Crystals that contain chlorine: picking a crystal with the desired formation energy

The target is a formation energy of −1.39 eV/atom, with a tolerance of 0.05 eV/atom, among 8 crystals that contain chlorine. Each candidate is calculated separately with PBE in VASP 6.6.1. The mean nearest-neighbour distance of each candidate is already known from earlier calculations:

```
candidate            mean nearest-neighbour distance (Å)
Tl2BrCl (P4/mmm)                                    3.42
Cu3BiP2Cl2 (Fmm2)                                   2.34
CuBiCl4 (R-3m)                                      2.43
Cs2SrPbCl6 (P4/mmm)                                 3.10
LiNiClO6 (P312)                                     1.77
K2ReCl6 (Fm-3m)                                     2.64
AlSbP2Cl2 (P2/m)                                    2.40
Li2AsH2Cl (Pmm2)                                    1.96
```

For crystals that contain chlorine, earlier results link a larger mean nearest-neighbour distance to a lower formation energy in most cases. This is used to pick the next candidate. The first candidate is LiNiClO6, with a formation energy of −0.24 eV/atom. Too high. The next candidate is K2ReCl6, whose mean nearest-neighbour distance is larger at 2.64 Å, and it gives −1.30 eV/atom. The last result lies above the target. Going to a larger mean nearest-neighbour distance, the choice is Cs2SrPbCl6 with 3.10 Å, giving −1.94 eV/atom. No hit this time. The computed values point to a mean nearest-neighbour distance between 2.64 Å and 3.10 Å for the crystal we are after, and no remaining candidate sits in that range. K2ReCl6 came closest with −1.30 eV/atom.